For HfN (NiAs type), the biaxial strain in the (0001) plane giving a mean nearest-neighbour distance of 2.261 Å, within 0.001 Å, is located through PBEsol calculations in GPAW. The available settings are limited to -1, -0.5, 0, +0.5 and +1 %. No other values can be run.

A first calculation at -0.5 % yields 2.251 Å. The value is too low. Since stretching a crystal usually moves its atoms apart, the next run uses +0.5 %, which gives 2.261 Å. With this result inside the tolerance, the search ends. It took two runs.